### Search over pressure for a target mean nearest-neighbour distance in LaZn (CsCl type)

This section describes a search for the pressure that brings the mean nearest-neighbour distance of LaZn (CsCl type) to 3.062 Å, within a tolerance of 0.004 Å. All runs used LDA in Quantum ESPRESSO 7.5. Only the settings 0, 2, 4 and 6 GPa are accessible in these calculations.

Starting at 0 GPa, we obtain 3.153 Å. Our value is too high. We know that pressure usually brings the atoms closer together, so the next setting to try is 4 GPa, and it yields 3.091 Å.

The linear estimate based on the last two runs is about 5.9 GPa. At 6 GPa, the nearest setting available, the result is 3.065 Å. The result falls within the tolerance, which completes the search after three runs.